## Mean nearest-neighbour distance of Al9CuAgIr (P4mm) versus biaxial strain in the (001) plane: search for a target value

The aim is to find the biaxial strain in the (001) plane at which the mean nearest-neighbour distance of Al9CuAgIr (P4mm) reaches 2.7698 Å, within 0.0006 Å. Calculations with PBE in SIESTA 5.4.2 are used. Only the settings 0, +0.75, +1.5 and +2.25 % are accessible to the calculations.

The run at 0 % comes first and gives 2.7567 Å. The result so far is too low. The search continues on the side indicated by the fact that stretching a crystal usually moves its atoms apart, with +0.75 % giving 2.7603 Å. Fitting a straight line to the last two runs puts the target near +2.73 %. At +2.25 %, the nearest available setting, the result is 2.7696 Å. The run at +2.25 % gives 2.7696 Å and meets the target of 2.7698 Å, after three runs.